### Finding the biaxial strain in the (001) plane that gives BaSr3O4 (Pm-3m) the wanted in-plane stress

At which biaxial strain in the (001) plane does the in-plane stress of BaSr3O4 (Pm-3m) reach 1.987 GPa, within 0.400 GPa? To answer this, we ran LDA+SOC calculations in the unnamed code. Runs exist for -2, -1, +1 and +2 % and for no other settings.

We start at +2 %, which gives 3.690 GPa. The value so far is too high. Since more stretching needs more tensile stress, the next setting to try is -1 %, which gives -2.260 GPa.

A straight line through the last two runs reaches the target at about +1.1 %. The nearest available setting is +1 %, which gives 1.974 GPa. That counts as a match for the target, and the search ends here after three runs.